# Tuning the Young's modulus of Mg2Si (antifluorite) by share of Mg replaced by Ca

The question here is which share of Mg replaced by Ca gives Mg2Si (antifluorite) a Young's modulus of 108.06 GPa, within 2.00 GPa. We calculate the Young's modulus with PBE, using VASP 6.6.1. The calculations are possible at 0, 12.5, 50 and 100 % and at no other setting.

At 50 %, our first run yields 72.46 GPa.

The result falls short of the target. To find the direction, we need a second run, and at 0 % it gives 107.67 GPa.

This meets the target of 108.06 GPa within the tolerance, and the search finishes after two runs.